**Picking one of the crystals that contain oxygen by its density**

Out of 13 crystals that contain oxygen, I wanted one whose density came to 5.9 g/cm³ within 0.2 g/cm³. I ran LDA+U calculations in the unnamed plane-wave code, one candidate after another. I already had the mean atomic mass for all candidates:

```
candidate             mean atomic mass (u)
ZrTiO4 (P-4m2)                       33.85
YAuO2 (P6_3/mmc)                     79.47
Sr2TiO4 (I4/mmm)                     41.01
TaVAl2O8 (I-4)                       34.49
HfTiPb2O6 (P4mm)                     73.68
La2MgSiO6 (R-3)                      42.62
ZrHfTi2Pb4O12 (I4mm)                 69.31
InCuO2 (R-3m)                        52.59
TiSiN2O (P2_1)                       23.99
Sr2SnO4 (Cmce)                       51.14
CuScO2 (R-3m)                        35.12
Sc2InCu3O6 (C2/m)                    40.95
SrCaTi2O6 (P4/mmm)                   31.94
```

I relied on a trend seen in earlier results for crystals that contain oxygen: a higher mean atomic mass mostly came with a higher density. The first candidate was TiSiN2O, and its density came out as 2.9 g/cm³. The result was below the target, so the next candidate needed a higher mean atomic mass. I chose Sr2SnO4 (51.14 u), which gave 5.9 g/cm³. With this crystal inside the tolerance, the search was complete after two runs.